At which biaxial strain in the (001) plane does the effective hole mass of SiGeO4 (Pmn2_1) come to 1.40 mₑ, within 0.01 mₑ? Calculations with PBEsol, run in VASP, are used to answer this. The available settings are limited to 0, +0.8, +1.6 and +2.4 %.

The first run is made at +0.8 %. Result: 1.30 mₑ. Too low. Since one run does not show which way to go, 0 % is tried next and gives 1.27 mₑ.

The last step went the wrong way. On the other side, +1.6 % gives 1.33 mₑ. Not far enough yet. Continuing in the same direction, the run at +2.4 % gives 1.40 mₑ. This result lies within the tolerance, so no further runs are needed. Total: four runs.